To find which of 13 crystals that contain vanadium has a Young's modulus of 123.02 GPa within 10.00 GPa, I calculated the candidates one by one with PET-OMAD-S in UPET. The mean nearest-neighbour distance of each candidate is known from earlier calculations and is listed below.

| candidate | structure | mean nearest-neighbour distance (Å) |
|---|---|---|
| V3Sn | Pm-3n | 2.521 |
| Ta3VN4 | P-6m2 | 2.166 |
| VC | rock salt | 2.058 |
| HfV3Si4 | Pm | 2.451 |
| ZrHfV2Re2 | Imm2 | 2.732 |
| Nb3V3CN5 | Cm | 2.086 |
| NbVN2 | P-62m | 2.128 |
| VSiGe | I4mm | 2.566 |
| NbV2B6 | R-3m | 1.930 |
| ZrVN2 | R-3m | 2.134 |
| VMo3 | Fm-3m | 2.673 |
| Hf3VC2N2 | P3m1 | 2.233 |
| TaV2MoC4 | C2/m | 2.075 |

For crystals that contain vanadium, earlier calculations show that the Young's modulus mostly falls as the mean nearest-neighbour distance rises: a larger mean nearest-neighbour distance usually comes with a lower Young's modulus. This guided my choice. The Young's modulus of NbV2B6, the first candidate, is 478.06 GPa. The value is above the target. Moving to a larger mean nearest-neighbour distance, I calculated VMo3, whose mean nearest-neighbour distance is 2.673 Å, and found 222.29 GPa. Since the result exceeds the target, the next candidate has a larger mean nearest-neighbour distance. I took ZrHfV2Re2 (2.732 Å) and obtained 124.77 GPa. The search therefore ends here, with this crystal as the one sought.